# Setting the mean nearest-neighbour distance of V6SnSb (Pm-3) by varying the biaxial strain in the (110) plane

Our question concerns V6SnSb (Pm-3): which biaxial strain in the (110) plane yields a mean nearest-neighbour distance of 2.5206 Å within 0.0020 Å? We proceed by running PBE calculations in VASP. Since calculations could be done at -2, -1, 0, +1 and +2 % only, the question must be answered among these values.

We begin at 0 % and obtain 2.5109 Å. +2 % is the next choice: the value is too low, and stretching a crystal usually moves its atoms apart. It yields 2.5255 Å. A linear estimate based on the last two results gives about +1.3 %. The closest setting available is +1 %, and there the result is 2.5170 Å. Here the search finds no suitable setting. 2.5206 Å falls between the results of +1 % and +2 %, two neighbouring settings, and both lie outside the tolerance. The closest result is that of +1 %, namely 2.5170 Å, and a linear interpolation suggests +1.4 %.

The runs described above are listed below in the order in which they were carried out.

```
strain (%)  mean nearest-neighbour distance (Å)
0                                        2.5109
2                                        2.5255
1                                        2.5170
```